Using PBEsol in VASP, the density is calculated for one candidate after another, in order to find which of 10 crystals with the fluorite structure that contain hydrogen reaches 1.32 g/cm³ within 0.20 g/cm³. The mean atomic mass is known for every candidate and is given in the following table.

| candidate | mean atomic mass (u) |
|---|---|
| MoH2 | 32.66 |
| CdH2 | 38.14 |
| SbH2 | 41.26 |
| SnH2 | 40.24 |
| MgH2 | 8.77 |
| LuH2 | 59.00 |
| ZrH2 | 31.08 |
| LaH2 | 46.98 |
| BeH2 | 3.68 |
| VH2 | 17.65 |

Earlier results for crystals with the fluorite structure that contain hydrogen show that those with a higher mean atomic mass mostly have a higher density. This guides the choice of candidates.

Starting with SbH2, the calculated density is 5.83 g/cm³. The result lies above the target. The next choice is therefore BeH2, whose mean atomic mass of 3.68 u is lower. Its result is 1.21 g/cm³. The search is thus complete: this crystal meets the requirement within the tolerance.